**Matching a prescribed bulk modulus within a set of crystals that contain nitrogen**

The question here is which of 12 crystals that contain nitrogen has a bulk modulus of 98 GPa, within 9 GPa. The bulk modulus is calculated for one candidate at a time with MACE-MPA-0 in MACE.

For each candidate, the volume per atom is already known from earlier calculations and is given in the following table.

| candidate | volume per atom (Å³) |
|---|---|
| Ta2NbCN2 (Pm) | 11.68 |
| Ta2Nb3C2N3 (Amm2) | 11.24 |
| ScAl4Ga3N8 (Cm) | 11.51 |
| LiAu2N (P4/mmm) | 18.07 |
| SiGeN2O (P2_1) | 13.23 |
| Ga2In2Sb3N (R3m) | 27.66 |
| ZrRuN (Pmn2_1) | 13.31 |
| Ta2V2CN3 (C2/m) | 9.89 |
| AlGa2As2N (Pm) | 18.82 |
| Ga5InAs2N4 (Cm) | 15.83 |
| HfSiN2O (Cm) | 14.31 |
| TiMoN2 (R-3m) | 9.91 |

Within crystals that contain nitrogen, earlier results show that the bulk modulus is mostly lower where the volume per atom is larger. This tendency guides the selection.

1. For Ta2NbCN2, the first candidate, the bulk modulus comes out as 271 GPa.
2. With the value too high, AlGa2As2N follows, having a larger volume per atom of 18.82 Å³. It gives 71 GPa.
3. A straight line through the last two results puts the target at a volume per atom of about 17.86 Å³. Of the candidates left, LiAu2N comes nearest at 18.07 Å³, and it gives 63 GPa.
4. With LiAu2N, the result departs from the target rather than approaching it, so volume per atom does not account for everything. The search proceeds. To bring the value up, the next candidate is HfSiN2O, whose volume per atom is smaller at 14.31 Å³. The result is 96 GPa.

Since the result is close enough to the target of 98 GPa, this is the crystal sought, found after four runs.